To find the biaxial strain in the (100) plane at which HfAl3 (I4/mmm) has a volume per atom of 17.19 Å³ (within 0.03 Å³), calculations were run with PET-MAD-S 1.6 using UPET. Within this data set, results can only be looked up at 0, +0.75, +1.5 and +2.25 %.

The search starts at 0 %, where the result is 16.85 Å³. The value so far is too low. Since stretching a crystal usually gives it more volume, the next run uses +0.75 %, which gives 17.01 Å³.

A straight line through the last two runs reaches the target at about +1.59 %. The nearest available setting is +1.5 %, which gives 17.19 Å³. This meets the target of 17.19 Å³ within the tolerance. The search took three runs in total.